Runs in VASP 6.6.1 with PBE are used to find the pressure at which the lattice parameter a of AlGaInP3 (Cm) comes to 13.13 Å, to within 0.01 Å. The choice is restricted to 0, 1, 2 and 4 GPa.

At 0 GPa, the first calculation gives 13.25 Å. The value so far is too high. Since pressure usually shortens the lattice parameters, the next setting is 1 GPa, on the side this points to. It gives 13.19 Å.

On a linear estimate the target lies at about 2.0 GPa. The nearest setting that can be used is 2 GPa. It gives 13.13 Å. This is close enough, and the search ends.